A target uniaxial stress of -0.49 GPa for Ni2AuSn (Cmcm), within 0.06 GPa, is approached by varying the strain along [100] under uniaxial stress, with each run computed using PBEsol in VASP. The search was confined to the discrete settings -2.4, -1.2, +1.2 and +2.4 %.

The first run, at +2.4 %, gives 0.94 GPa. The current value was too high. Given that more stretching needs more tensile stress, a run at +1.2 % was carried out, and 0.48 GPa was found. From a straight line through the two most recent results, the target is expected at about -1.3 %. At -1.2 %, the nearest available setting, -0.36 GPa is obtained. The change was in the correct direction yet insufficient. A run further along, at -2.4 %, yields -0.51 GPa. The tolerance is therefore satisfied, and the search was completed after four runs.